The aim is to find which of 10 crystals that contain niobium has a volume per atom of 19.39 Å³, within 0.40 Å³. The volume per atom is calculated for one candidate at a time, with PBE in VASP.

Each candidate's mean atomic mass is already available. The values are given below.

| candidate | structure | mean atomic mass (u) |
|---|---|---|
| LiNbO3 | R3c | 29.6 |
| Hf2NbI | P4/mmm | 144.2 |
| Sr2NbO2 | I4/mmm | 60.0 |
| Zr3NbTe2 | P6/mmm | 103.6 |
| Nb2SnSe | P4/mmm | 95.9 |
| KNb3 | Cu3Au type | 79.5 |
| CaNb2O5 | P6/mmm | 38.2 |
| NbAl2 | P4/mmm | 49.0 |
| Nb5N | P4/nmm | 79.8 |
| NbPdSe3 | P-6m2 | 87.2 |

For crystals that contain niobium, earlier results link mean atomic mass and volume per atom. Those with a higher mean atomic mass mostly have a larger volume per atom. This relation guides the choice.

LiNbO3 is calculated first. The result is 10.86 Å³. Being below the target, this calls for a candidate with a higher mean atomic mass. KNb3, at 79.5 u, gives 20.86 Å³. The result is above the target. The next candidate, Sr2NbO2, has a lower mean atomic mass of 60.0 u and gives 19.40 Å³. This value is within the tolerance. The search thus ends after three runs with this crystal.